### Screening films that contain bismuth for a wanted ionisation energy

Which of 11 films that contain bismuth has an ionisation energy of 5.776 eV, within 0.100 eV? To answer this, candidates are calculated one after another with PBEsol in the unnamed plane-wave code.

Earlier calculations give the following values of mean nearest-neighbour distance for the candidates.

| candidate | crystal structure | film | mean nearest-neighbour distance (Å) |
|---|---|---|---|
| Sr2ZnBiP(010) | P2_1/m | 8.9 Å | 2.58 |
| Ba2Ag2BiP(11-20) | P-6m2 | 4.7 Å | 2.78 |
| BiVO4(100) | P4/nbm | 8.4 Å | 1.83 |
| Li2NbBiO6(11-20) | R-3 | 10.4 Å | 1.95 |
| In5Bi2P3(100) | I-4m2 | 4.4 Å | 2.57 |
| Bi2Se3(010) | Pnma | 6.2 Å | 2.68 |
| LaBiO4(001) | – | 10 Å, O at the surface | 2.14 |
| SrAgBiSe3(010) | P2_1/m | 6.3 Å | 2.71 |
| NaBiO3(11-20) | R-3 | 11.2 Å | 2.12 |
| BaAgBi(11-20) | P6_3/mmc | 4.9 Å | 2.95 |
| GaBi(110) | zinc blende | 9.0 Å | 2.73 |

For films that contain bismuth, earlier results show that a larger mean nearest-neighbour distance mostly goes with a lower ionisation energy, and the choice of candidates followed this trend.

Sr2ZnBiP(010) is calculated first, with a result of 3.952 eV.

Since the value is too low, the next candidate is NaBiO3(11-20), with a smaller mean nearest-neighbour distance of 2.12 Å. Its result is 6.917 eV.

This is too high, so a crystal with a larger mean nearest-neighbour distance is next: In5Bi2P3(100), whose mean nearest-neighbour distance is 2.57 Å. It gives 4.365 eV.

The value lies below the target. The next candidate, LaBiO4(001), has a smaller mean nearest-neighbour distance of 2.14 Å and gives 5.804 eV.

The search stopped here, since this crystal gives the required value within the tolerance.